At what strain along [100] under uniaxial stress does the static permittivity of SiO2 (rutile) reach 11.8, to within 0.1? We answer this with calculations using PBE in VASP 6.6.1. The choice is restricted to -1.6, -0.8, 0, +0.8 and +1.6 %, since these are the only settings at which a run can be made.

Starting at 0 %, we find 11.5. Too low, then. One point says nothing about direction, so we add a run at +1.6 % and obtain 12.1. A linear estimate from the last two runs puts the target near +0.80 %. The nearest setting we can use is +0.8 %, and it gives 11.8. That is close enough to the target of 11.8, so we stop.